## A search among crystals that contain zinc for a prescribed minimum direct gap

Objective: one of 9 crystals that contain zinc with a minimum direct gap of 2.040 eV, to within 0.080 eV. Method: PBE in FLEUR, one candidate per run.

The mean atomic mass of each candidate is known beforehand and listed below.

| candidate | structure | mean atomic mass (u) |
|---|---|---|
| Mg3ZnO4 | P-43m | 25 |
| ZnSnO3 | R3c | 46 |
| ZnO | zinc blende | 41 |
| ZnCd3Se3S | R3m | 84 |
| ZnSnO2 | I4mm | 54 |
| Mg3ZnO4 | P2_1/m | 25 |
| Mg2ZnCdO4 | P4/mmm | 36 |
| Li2ZnCdP2 | P-4m2 | 42 |
| ZnS | zinc blende | 49 |

Previous results for crystals that contain zinc establish a tendency for the minimum direct gap to be smaller where the mean atomic mass is higher. The search makes use of this.

1. For ZnO, the first candidate, the calculated minimum direct gap is 0.645 eV.
2. The value falls short of the target. Mg3ZnO4 (P-43m), whose mean atomic mass is lower at 25 u, is calculated next. It gives 2.664 eV.
3. Since the result is too high, the next candidate has a higher mean atomic mass. Mg2ZnCdO4, with 36 u, gives 2.054 eV.

As this result lies within tolerance of the target value, this crystal is the one sought.